The mean nearest-neighbour distance of TiAs (NiAs type) depends on the biaxial strain in the (0001) plane. Target: 2.5909 Å, tolerance 0.0010 Å. Each run is an MS2 calculation in VASP. We can run at -0.8, 0, +0.8 and +1.6 % and at no other setting.

The first run is at −0.8 %. It gives 2.5822 Å.

The value so far is too low. Since stretching a crystal usually moves its atoms apart, the next setting is 0 %. It gives 2.5881 Å.

The step was too small. Going further, to +0.8 %, gives 2.5949 Å.

The search ends without a match. 0 % and +0.8 % are neighbours, and their results bracket 2.5909 Å. Both miss the tolerance. The closest is 0 % at 2.5881 Å. Linear interpolation puts the target near +0.33 %.

Run log, in chronological order:

| strain (%) | mean nearest-neighbour distance (Å) |
|---|---|
| −0.8 | 2.5822 |
| 0 | 2.5881 |
| 0.8 | 2.5949 |